### Screening crystals of three elements for a target linear thermal expansion coefficient at 300 K

Which of 13 crystals of three elements has a linear thermal expansion coefficient at 300 K of 4.23 ×10⁻⁶/K, within 0.60 ×10⁻⁶/K? We calculate the linear thermal expansion coefficient at 300 K one candidate at a time with PBEsol in VASP. For each candidate, the shear modulus is already known from earlier calculations:

```
candidate     structure  shear modulus (GPa)
TaCo2Ru          P4/mmm                140.4
CsBiS2             R-3m                 22.8
Al2GaP3           I-4m2                 48.0
LiCdP      half-Heusler                 39.5
Zr3NbC4           Pm-3m                186.7
TiNbH4           P4/mmm                 56.8
AlPS4               I-4                 16.4
KAuF4            I4/mcm                 10.0
Ti4Fe3Re          Im-3m                105.0
Ca3MgGe2          Pn-3m                 19.3
ZnSnSb2           I-42d                 23.7
La2SeS           P4/mmm                 39.6
Ga2InP3            Imm2                 44.6
```

Since earlier results for crystals of three elements mostly pair a higher shear modulus with a smaller linear thermal expansion coefficient at 300 K, we choose candidates accordingly.

We start with La2SeS, which gives 10.44 ×10⁻⁶/K. The value is above the target. The next candidate should have a higher shear modulus. TiNbH4 has 56.8 GPa, and it gives 4.51 ×10⁻⁶/K. The search ends here, since this crystal is the one that matches 4.23 ×10⁻⁶/K.